Among 12 films with (100) faces that contain copper, we look for one with a work function of 4.43 eV, within 0.03 eV, calculating each candidate separately with PBEsol in VASP.

Earlier calculations give the mean nearest-neighbour distance for every candidate, as shown in the table.

| candidate | crystal structure | film | mean nearest-neighbour distance (Å) |
|---|---|---|---|
| TiAl2Cu(100) | Pmn2_1 | 6.2 Å | 2.5639 |
| CoCu4(100) | C2/m | 11.0 Å | 2.4599 |
| CuAuSn2(100) | Pnnm | 10.5 Å | 2.6331 |
| AlCuAg(100) | C2/m | 13.1 Å | 2.6424 |
| LaCu2Sn2(100) | P4/nmm | 4.5 Å | 2.6776 |
| CuAu3Sn4(100) | C2/m | 10.8 Å | 2.6398 |
| Ni2CuSn(100) | Ama2 | 8.5 Å | 2.5197 |
| Al3Cu4(100) | C2/m | 8.4 Å | 2.4902 |
| ZrCuSiAs(100) | P4/nmm | 5.5 Å | 2.5128 |
| CoCuO4(100) | Cmmm | 9.1 Å | 1.8196 |
| Mn2Cu3(100) | C2/m | 3.7 Å | 2.4764 |
| Zr4CuAg(100) | C2/m | 11.4 Å | 2.8250 |

Within films with (100) faces that contain copper, those with a larger mean nearest-neighbour distance have mostly shown a smaller work function in earlier results, and this guides the search.

For LaCu2Sn2(100), the first candidate, the calculated work function is 4.10 eV.

The result lies below the target. The next candidate therefore has a smaller mean nearest-neighbour distance: TiAl2Cu(100), at 2.5639 Å, which gives 4.45 eV.

This crystal is the one that was looked for, and the search ends here.